Sought: the biaxial strain in the (010) plane at which Si9Ge7 (Pm) has a mean nearest-neighbour distance of 2.3921 Å, within 0.0030 Å. Calculations with PBEsol in GPAW. The available settings are limited to -2.4, -1.2, 0, +1.2 and +2.4 %.

At 0 % the value is 2.3773 Å. The value so far is too low. Since stretching a crystal usually moves its atoms apart, the next setting is +2.4 %, which gives 2.4072 Å. The last two runs, joined by a straight line, put the target near +1.2 %. At +1.2 %, the closest setting available: 2.3939 Å. The search is complete after three runs, as this result lies within tolerance.